Finding the share of Se replaced by Te at which ZnCd3Se4 (P-43m) reaches a target volume per atom

Which share of Se replaced by Te gives ZnCd3Se4 (P-43m) a volume per atom of 26.969 Å³? We accept results within 0.300 Å³. The calculations use SIESTA with PBEsol. The choice is limited to 0, 25, 50, 75 and 100 %. A run at a setting in between is not possible.

Our first calculation is at 75 %. It yields 31.362 Å³. This lies above the target. A second run at 50 % shows the direction. It gives 29.857 Å³. We draw a straight line through the last two results. It meets the target near 2 %. We run at 0 %, the closest setting, and get 26.951 Å³. That is within the tolerance, so the search stops here.